Crystals that contain calcium: a search on formation energy

There are 10 crystals that contain calcium to choose from. We want one whose formation energy is -3.033 eV/atom, to within 0.090 eV/atom. The formation energy is calculated for each candidate in turn, with Quantum ESPRESSO at the PBE level.

We already have volumes per atom for all candidates from earlier calculations. They are listed below.

| candidate | structure | volume per atom (Å³) |
|---|---|---|
| SrCaPt3O8 | R3m | 14.1 |
| CaNbO3 | cubic perovskite | 13.0 |
| CaCoPdP2 | I-4m2 | 15.6 |
| SrCaZrTiO6 | I-4 | 12.8 |
| Ba3CaCl8 | Pm-3m | 31.6 |
| CaCd2Sb2 | P-3m1 | 29.3 |
| Ba3CaBr8 | Pm-3m | 37.0 |
| CaLiInF6 | P-31c | 13.8 |
| SrCaNb2O6 | P4/mmm | 13.2 |
| Ca2HN | P-3m1 | 16.4 |

Among crystals that contain calcium, a larger volume per atom mostly goes with a higher formation energy. This comes from earlier results. It helps us pick the next candidate.

The first candidate is Ba3CaCl8. Its formation energy comes out as -2.548 eV/atom.

This is too high. So we pick a crystal with a smaller volume per atom: CaCd2Sb2, at 29.3 Å³. It gives -0.465 eV/atom.

The result for CaCd2Sb2 moved away from the target, against the rule of thumb. So the volume per atom is not all that matters. Since the value is too high, we look for a smaller volume per atom. SrCaZrTiO6 has 12.8 Å³. It gives -3.197 eV/atom.

From a linear estimate, the target sits at a volume per atom of about 13.8 Å³. CaLiInF6 (13.8 Å³) is the closest candidate left. We get -3.094 eV/atom.

The result is close enough to the target. So this crystal is the one we wanted.